Target: band gap of Cs2GaAgCl6 (P-3m1) equal to 2.458 eV (tolerance 0.006 eV). Varied: strain along [0001] under uniaxial stress. Method: PBE+D3(BJ), PySCF. Crystal structures were relaxed with PBE before these calculations. The data set contains runs at 0, +0.8, +1.6 and +2.4 % and at no other settings.

At 0 %, the first calculation yields 2.330 eV.
After the first run, at a boundary setting, the value fell short of the target. The search continues on the one remaining side with +0.8 %, which yields 2.372 eV.
From the last two points, a straight line predicts the target at about +2.44 %. Running at +2.4 %, the nearest available value, gives 2.454 eV.
With 2.454 eV at +2.4 %, the target of 2.458 eV is met after three runs.